## Matching a prescribed formation energy within a set of crystals of space group P6_3/mmc that contain oxygen

Calculations with PW91 in SIESTA are used, one candidate at a time, to find which of 8 crystals of space group P6_3/mmc that contain oxygen has a formation energy of -2.6048 eV/atom to within 0.0200 eV/atom.

The table below lists the mean nearest-neighbour distance of each candidate, taken from earlier calculations.

| candidate | mean nearest-neighbour distance (Å) |
|---|---|
| GaInO3 | 2.025 |
| InNiO3 | 1.956 |
| InFeO3 | 2.035 |
| MnInO3 | 2.004 |
| InCoO3 | 1.977 |
| GaCuO2 | 1.911 |
| InCuO2 | 1.947 |
| ScInO3 | 2.105 |

Among crystals of space group P6_3/mmc that contain oxygen, a larger mean nearest-neighbour distance has mostly gone with a lower formation energy in earlier results, and the choice of candidates follows this.

A first calculation for GaCuO2 yields -1.3284 eV/atom. With the value too high, ScInO3 follows, having a larger mean nearest-neighbour distance of 2.105 Å. It gives -2.5943 eV/atom. The tolerance is satisfied, which identifies this crystal as the one the search was looking for.